## Sn (I4_1/amd): volume per atom against share of Sn replaced by Ge

The target is a volume per atom of 22.32 Å³ for Sn (I4_1/amd), within 0.40 Å³. The setting to vary is the share of Sn replaced by Ge. Each run uses PBEsol in Quantum ESPRESSO. We can run the calculation at 0, 25, 50, 75 and 100 % only.

The first run is at 75 %. It gives 20.50 Å³.

The value is below the target. The direction is not yet known. A second run at 25 % gives 24.62 Å³.

A linear estimate from the last two runs gives about 53 %. The closest setting we can use is 50 %. The result is 22.55 Å³.

The result is close enough to 22.32 Å³. The search ends after three runs.